## A wanted effective electron mass among crystals of four elements: search notes

Among 14 crystals of four elements, I want the one whose effective electron mass comes to 0.63 mₑ within 0.02 mₑ. The effective electron mass is calculated with revTPSS in VASP, candidate by candidate. Structure relaxation was done earlier, with r2SCAN. Table of band gap for the candidates, taken from earlier calculations:

```
candidate           band gap (eV)
GaSnBO4 (Pnma)               3.07
Zn2SiSnN4 (Pc)               1.46
BaSn2PbO6 (P4/mmm)           1.40
Ba3HfTi2O9 (P-3m1)           2.25
Ba3Hf2TiO9 (P-3m1)           2.73
KCa4AsO3 (P-6m2)             1.44
Zr2InAgO6 (I-42m)            1.05
ScZnInO4 (R3m)               1.82
GaPbBO4 (Pnma)               3.26
La2ScAlSe6 (Fm-3m)           0.83
CsSnI2Cl (P4/mmm)            0.44
Zn2AlIn3O8 (R-3m)            1.69
ZrHf4GeO12 (I222)            4.88
Si2GeSnO8 (P3m1)             3.36
```

In earlier results for crystals of four elements, band gaps and effective electron masses mostly rise together, a larger band gap with a larger effective electron mass. That guides which candidate I try.

For GaPbBO4, the first candidate, the effective electron mass is 0.71 mₑ. Too high, so next a crystal with a smaller band gap: Ba3Hf2TiO9, at 2.73 eV. It gives 0.68 mₑ. Drawing a straight line through the last two points, I expect the target near a band gap of 1.85 eV. I take ScZnInO4 (1.82 eV) and get 0.25 mₑ. Taking the last two results as a straight line, the target lies at a band gap near 2.62 eV, so I calculate Ba3HfTi2O9 (2.25 eV) next: 0.64 mₑ. It matches 0.63 mₑ within the tolerance, so this is the crystal I wanted.